The mean nearest-neighbour distance of Mg3Zn2CdO6 (P3m1) is to reach 2.000 Å within 0.001 Å. The biaxial strain in the (0001) plane needed is found by calculations with PBE in VASP. Runs are possible only at -2, -1, 0, +1 and +2 %.

At 0 % the value is 2.010 Å. The value so far is too high. Since stretching a crystal usually moves its atoms apart, the next setting is −2 %, which gives 2.000 Å. That matches 2.000 Å within tolerance, and the search stops here, after two runs.